**Finding a target maximum zone-centre phonon frequency without LO shift among crystals that contain tin**

Target: a maximum zone-centre phonon frequency without LO shift of 492 cm⁻¹, tolerance 30 cm⁻¹, among 9 crystals that contain tin. The calculations use PET-OMat-S in UPET and treat one candidate at a time. From earlier calculations, the candidates have the following mean nearest-neighbour distances:

```
candidate         mean nearest-neighbour distance (Å)
ZnCoSn8 (C222)                                   2.73
K2SnI6 (P4/mnc)                                  3.10
Si7Sn (Pm)                                       2.39
MoSn3S8 (R-3m)                                   2.52
MgSnAs2 (I-42d)                                  2.65
Ag2SnPbSe4 (I-4)                                 2.67
Ta2NiSnO8 (C2/m)                                 1.89
BaHfSn2O7 (Imma)                                 2.13
Si4Sn3C9 (P3m1)                                  1.86
```

Earlier results for crystals that contain tin show a trend: as the mean nearest-neighbour distance grows, the maximum zone-centre phonon frequency without LO shift mostly falls. This trend steers the choice of the next candidate. The search begins with MgSnAs2, whose maximum zone-centre phonon frequency without LO shift is 273 cm⁻¹. That is too low, so the next candidate has a smaller mean nearest-neighbour distance: Si7Sn, at 2.39 Å. It gives 488 cm⁻¹. The result for Si7Sn comes out at 488 cm⁻¹, close enough to 492 cm⁻¹, and ends the search.